The aim here is to find the pressure at which NbC (rock salt) has an elastic constant C12 of 137.4 GPa, give or take 0.7 GPa. Each run uses PET-OMAD-S in UPET. For this, the options are 0, 2, 4 and 6 GPa, with nothing outside that list.

Run one is at 6 GPa and comes out at 144.3 GPa.
Run one used an extreme setting, and its value was too high. That leaves settings on one side only, and 2 GPa comes next, giving 132.5 GPa.
A linear estimate from the last two runs points to about 3.7 GPa. The closest setting we can use is 4 GPa, and it gives 137.8 GPa.
Close enough to 137.4 GPa, so no further runs are needed.